Setting the density of FeCo2 (R3m) by means of biaxial strain in the (10-10) plane

Runs with PBEsol in VASP are used to find the biaxial strain in the (10-10) plane at which FeCo2 (R3m) reaches a density of 8.902 g/cm³. A deviation of up to 0.030 g/cm³ is accepted. Calculations are available only at -3, -1.5, 0, +1.5 and +3 %.

The search starts at -3 %. The result is 9.043 g/cm³. A result that is too high calls for a change of setting. The change is chosen because stretching a crystal usually lowers its density. 0 % is taken next. It yields 8.721 g/cm³. A linear estimate gives about -1.7 %. The run is made at -1.5 %, as close as the settings allow. The result is 8.884 g/cm³. The tolerance is met. The search took three runs in total.